**On the choice of strain along [11-20] under uniaxial stress that gives La (hcp) a desired Fermi velocity**

The question here is at which strain along [11-20] under uniaxial stress the Fermi velocity of La (hcp) reaches 3.665 ×10⁵ m/s, within 0.007 ×10⁵ m/s, and calculations with PBEsol in Elk are used to answer it. Only the settings -2.4, -1.2, 0, +1.2 and +2.4 % are open to calculation, which means that the value in question has to be located within this fixed set.

At 0 %, the starting point, the result is 3.564 ×10⁵ m/s. This is too low, and since a single run does not show which way to go, a second run is made at -1.2 %. It gives 3.608 ×10⁵ m/s. Drawing a straight line through the last two points, one expects the target near -2.8 %. The run at -2.4 %, the nearest setting to this, yields 3.666 ×10⁵ m/s. The result falls within the tolerance of the target, and the search is complete after three runs.